We search among 13 crystals that contain gallium for one with a longitudinal speed of sound of 4.4 km/s. A difference of 0.1 km/s is allowed. Each candidate is calculated in turn with MACE-MPA-0 in MACE. The table shows the mean nearest-neighbour distance for each candidate. These values come from earlier calculations.

```
candidate       structure  mean nearest-neighbour distance (Å)
GaAuO2               R-3m                                 2.05
CaGa5               F-43m                                 2.94
Mg2GaIn2Hg             Pm                                 2.97
AlGaSe3               R3c                                 2.52
Al2Ga2InP5             Cm                                 2.40
AlGaInSb2As            C2                                 2.60
AlGa4In3O12         P-3m1                                 2.00
Al2Ga2In2SbAs5         C2                                 2.54
Al2Ga2SbN3             Pm                                 2.02
AlGaIn2Se6             Cm                                 2.56
GaAlN2               P3m1                                 1.92
GaAl3As4            P-43m                                 2.48
BaGaBO4              Pnma                                 1.70
```

We choose the next candidate with a rule from earlier results. For crystals that contain gallium, the longitudinal speed of sound is mostly lower when the mean nearest-neighbour distance is larger. First we calculate AlGa4In3O12. Its longitudinal speed of sound is 6.5 km/s. The value is above the target. Next comes Al2Ga2In2SbAs5, whose mean nearest-neighbour distance is larger at 2.54 Å. The result is 4.4 km/s. It is within the tolerance, so the search ends with this crystal.